We ask which of 16 bismuth-doped crystals has a change in volume per atom of 3.20 %, within 0.20 %, and calculate the change in volume per atom one candidate at a time with PBE in GPAW 26.7.0. Earlier calculations give the distance to the site's neighbours of each candidate, as the table lists.

| candidate | crystal structure | defect | mean distance to neighbours (Å) |
|---|---|---|---|
| Sr2TiSnO6 | I4/m | Bi-doped, cell of 40 atoms | 2.1820 |
| Si7Ge5C2 | R3m | Bi-doped, cell of 42 atoms | 2.6152 |
| SiGeS4 | I-4 | Bi-doped, cell of 30 atoms | 2.6120 |
| ZrCo6Ge6 | P6/mmm | Bi-doped, cell of 39 atoms | 2.5758 |
| Sn2TeSe | R-3m | Bi-doped, cell of 28 atoms | 3.1147 |
| Si4SnC5 | I-4m2 | Bi-doped, cell of 50 atoms | 2.2001 |
| CdPtF6 | R-3 | Bi-doped, cell of 32 atoms | 2.1649 |
| GeTe | R3m | Bi-doped, cell of 32 atoms | 2.8904 |
| Nb3Pb | Pm-3n | Bi-doped, cell of 32 atoms | 2.9995 |
| YAl2Ge2 | P-3m1 | Bi-doped, cell of 30 atoms | 2.8138 |
| Ca3TeC | Pm-3m | Bi-doped, cell of 35 atoms | 3.5183 |
| GaAs | zinc blende | Bi-doped, cell of 32 atoms | 2.6914 |
| Li2S | Immm | Bi-doped, +3.6% biaxial strain in the (110) plane, cell of 24 atoms | 2.7341 |
| GeSn | P3m1 | Bi-doped, cell of 24 atoms | 2.8490 |
| Si3Ge5 | P-43m | Bi-doped, cell of 32 atoms | 2.7319 |
| NaYS2 | R-3m | Bi-doped, cell of 28 atoms | 2.8251 |

Earlier work on bismuth-doped crystals shows the change in volume per atom mostly falling as the distance to the site's neighbours rises, so candidates with a larger distance to the site's neighbours are expected to have a smaller change in volume per atom.

The search starts with Bi-doped Sn2TeSe and yields 1.66 %. The result falls short of the target. We therefore pick Bi-doped YAl2Ge2, whose distance to the site's neighbours is smaller at 2.8138 Å, and obtain 2.89 %. A linear estimate from the last two results suggests a distance to the site's neighbours of about 2.7380 Å. Among those left, Bi-doped Li2S is closest with 2.7341 Å. Its result is 3.01 %. This crystal meets 3.20 %, and the search concludes.